Sought: the strain along [0001] under uniaxial stress at which the uniaxial stress of NiSb (NiAs type) reaches −3.37 GPa, within 0.30 GPa. This is answered by calculations with MACE-MPA-0 in MACE 0.3.16. The available settings are limited to -2, -1, +1 and +2 %.

The search begins at +2 %, which gives 2.70 GPa. The value so far is too high. Since more stretching needs more tensile stress, −1 % was run next. It gave −1.57 GPa. A straight line through the last two runs reaches the target at about −2.3 %. The nearest available setting, −2 %, gives −3.28 GPa. This is within the tolerance of the target, and the search ends.